Which of the crystals that contain gallium meets a target minimum direct gap

The aim is to find, among 16 crystals that contain gallium, one with a minimum direct gap of 3.7 eV, within 0.1 eV. Candidates are calculated one by one with PBEsol+D3(BJ) in GPAW. Structures come from a prior relaxation with r2SCAN. Each candidate's mean atomic mass is known in advance and listed below.

| candidate | mean atomic mass (u) |
|---|---|
| Ga2In2GeO8 (C2/m) | 43.8 |
| Al4GaN5 (I-4) | 24.8 |
| AlGa5N6 (R3) | 38.3 |
| Zn2GaAgSe4 (I-42m) | 78.0 |
| GaAlAs2 (I-42d) | 61.6 |
| Ga5As4P (Imm2) | 67.9 |
| Ga5As3P2 (Imm2) | 63.5 |
| Al2Ga2InSb5 (Cm) | 91.7 |
| Ga6As5P (P3m1) | 68.7 |
| AlGaInN3 (P2_1) | 42.3 |
| BaGaBO4 (Pnma) | 40.3 |
| Ga2O3 (P6_3/mmc) | 37.5 |
| AlGa2P3 (Cm) | 43.2 |
| GaAgHg2S4 (Pmn2_1) | 88.4 |
| GaAlN2 (P-4m2) | 31.2 |
| Al4GaP5 (I-4) | 33.3 |

Within crystals that contain gallium, earlier results indicate that the minimum direct gap is mostly smaller where the mean atomic mass is higher. This guides which candidate comes next.

The first candidate is GaAlN2, with a minimum direct gap of 2.9 eV. Below the target. Next is Al4GaN5, whose mean atomic mass is lower at 24.8 u, giving 3.6 eV. This crystal fits the target, and no further candidates are needed.